### Locating the biaxial strain in the (111) plane at which BaSrZr2O6 (Fm-3m) attains a given mean nearest-neighbour distance

The aim here is to find the biaxial strain in the (111) plane for which BaSrZr2O6 (Fm-3m) has a mean nearest-neighbour distance of 2.2528 Å, within 0.0009 Å, using rigid-ion Morse calculations in LAMMPS. Runs are limited to -0.8, 0, +0.8 and +1.6 %, and no intermediate settings are available.

The initial calculation at 0 % yields 2.2620 Å. So far the value is too high. It is known that stretching a crystal usually moves its atoms apart. The search therefore moves to -0.8 %, which gives 2.2526 Å. With 2.2526 Å at -0.8 %, the target is reached, and the search stops after two runs. Interpolated between the calculated points, 2.2528 Å is reached at about -0.783 %.